The question here is which of 13 crystals that contain germanium has a volume per atom of 24.10 Å³, to within 0.60 Å³. I calculated the volume per atom of the candidates one after another with PBEsol, using VASP.

The mean atomic mass of each candidate is already known and is listed in the table below.

```
candidate	structure	mean atomic mass (u)
BaGeCO	P3m1	59.5
GeSb2Se4	I-4m2	90.3
Ge3Sn	P-6m2	84.1
Ti3GeSnC3	P4/mmm	46.4
Ti2Ni2SiGe	P-4m2	52.3
Si3Ge3N8	P-6	29.6
LaTaGe2O8	I-4m2	49.4
TiNbGe	P3m1	71.1
Ti2GeO3	P-6m2	36.1
Si4GeSn3	Cm	67.6
Ni4Si5Ge3	P-43m	49.4
TiCo6Si3Ge3	P3m1	54.1
Ge7Sn5	C2	91.8
```

Within crystals that contain germanium, earlier calculations show that the volume per atom mostly rises together with the mean atomic mass, such that a higher mean atomic mass means a larger volume per atom. The search followed this trend. The first candidate was TiNbGe, for which I obtained a volume per atom of 16.94 Å³. The result lies below the target, which calls for a higher mean atomic mass. I took Ge7Sn5, at 91.8 u, and its calculation gave 24.22 Å³. This crystal is therefore the one I was looking for.